**Which of the crystals that contain aluminium meets the band gap requirement**

We look for a crystal with a band gap of 4.22 eV, within 0.10 eV, among 8 crystals that contain aluminium. Candidates are calculated one at a time with HSEsol, using VASP. Structural relaxation was done in advance with PBEsol, and these calculations start from the relaxed structures.

Below is a table of the candidates and their known mean atomic mass.

| candidate | structure | mean atomic mass (u) |
|---|---|---|
| ScAlN2 | Pm | 25 |
| AlFeBi2O6 | R3 | 60 |
| YScAl4N6 | Pm | 27 |
| AlN | wurtzite | 20 |
| AlAgO2 | P6_3/mmc | 42 |
| AlGaO3 | Pmn2_1 | 29 |
| ScAl3O6 | P-3m1 | 22 |
| GaAlAs2 | P-4m2 | 62 |

Among crystals that contain aluminium, a higher mean atomic mass has mostly gone together with a smaller band gap in earlier results, and the search uses this to choose the next candidate.

Starting with AlFeBi2O6, the calculated band gap is 3.16 eV. This is too low, so the next candidate has a lower mean atomic mass: AlAgO2, whose mean atomic mass is 42 u. It gives 2.94 eV. Against expectation, AlAgO2 lies further from the target. The mean atomic mass alone does not decide the outcome, so the search goes on. Since the value is too low, the next choice is AlGaO3, with a lower mean atomic mass of 29 u. The result is 4.24 eV. With 4.24 eV, AlGaO3 meets the target of 4.22 eV. This took three runs.